**Target degree of spin polarisation near the Fermi level in crystals of four elements**

Using r2SCAN+rVV10 in the unnamed plane-wave code, the degree of spin polarisation near the Fermi level is calculated for candidates from 14 crystals of four elements in turn until one lies within 4.00 % of 95.43 %. All structures had previously been relaxed with PBE. The following table gives the known mean atomic mass of each candidate.

\begin{tabular}{lr}
\hline
candidate & mean atomic mass (u) \\
\hline
SrCaRu2O6 (I-42m) & 42.58 \\
InCoAgSb (Pmn2\_1) & 100.85 \\
Mn3Ni3SbP2 (P-6) & 58.29 \\
Fe3CoNiPd (Amm2) & 65.26 \\
CoCuAuPt (Pmm2) & 128.63 \\
MnBiSO2 (P4mm) & 65.60 \\
CuAuPtRu (Pmm2) & 139.17 \\
NiBiSO2 (P4mm) & 66.35 \\
SrRu2PbO6 (I-42m) & 59.30 \\
SrHfFe2O6 (P4/mmm) & 47.38 \\
Mn3Zn2Cr3C2 (P-4m2) & 47.56 \\
VMnB2O6 (R-3) & 22.35 \\
LaYFe2O6 (P4/mmm) & 43.55 \\
FeSnBi2O6 (Cm) & 68.85 \\
\hline
\end{tabular}

The candidates are crystals of four elements. For such crystals of four elements, earlier results link a higher mean atomic mass with a lower degree of spin polarisation near the Fermi level in most cases. The choice relies on this link.

The first calculation, for Fe3CoNiPd, yields a degree of spin polarisation near the Fermi level of 68.34 %. To bring the value up, SrCaRu2O6 is calculated next, with a lower mean atomic mass of 42.58 u. It yields 96.24 %. This crystal is the one that was looked for, and the search ends here.